Searching among silver-doped crystals for a prescribed change in volume per atom

There are 10 silver-doped crystals to choose from, and the aim is a change in volume per atom of 1.639 %, within 0.080 %. Each candidate's change in volume per atom is computed separately at the MACE-MPA-0 level in MACE 0.3.16. Earlier calculations give the distance to the site's neighbours of each candidate, as listed in the table below.

\begin{tabular}{lrrr}
\hline
candidate & crystal structure & defect & mean distance to neighbours (Å) \\
\hline
MgZn2O3 & P-3m1 & Ag-doped, +3\% biaxial strain in the (0001) plane, cell of 24 atoms & 2.308 \\
TaWMo2 & Heusler & Ag-doped, cell of 32 atoms & 2.816 \\
MgZn3Cd2O6 & P3m1 & Ag-doped, cell of 36 atoms & 2.282 \\
MoN & P6\_3/mmc & Ag-doped, cell of 32 atoms & 2.293 \\
GeSnO4 & P-42\_1m & Ag-doped, cell of 24 atoms & 2.106 \\
InPd & CsCl type & Ag-doped, cell of 32 atoms & 2.910 \\
Ti & P6/mmm & Ag-doped, cell of 36 atoms & 2.981 \\
LiSiNO & Pca2\_1 & Ag-doped, cell of 32 atoms & 2.296 \\
Li3NbS4 & P-43m & Ag-doped, cell of 32 atoms & 2.612 \\
LiHg & CsCl type & Ag-doped, cell of 32 atoms & 2.850 \\
\hline
\end{tabular}

Among silver-doped crystals, a larger distance to the site's neighbours has generally gone together with a smaller change in volume per atom in earlier results. The search makes use of this. The calculation for Ag-doped LiHg, the first candidate, yields -0.931 %. This is too low, so a crystal with a smaller distance to the site's neighbours is taken next: Ag-doped MoN, whose distance to the site's neighbours is 2.293 Å. It gives 1.662 %. After two runs, Ag-doped MoN is found to meet the target of 1.639 %, with 1.662 %.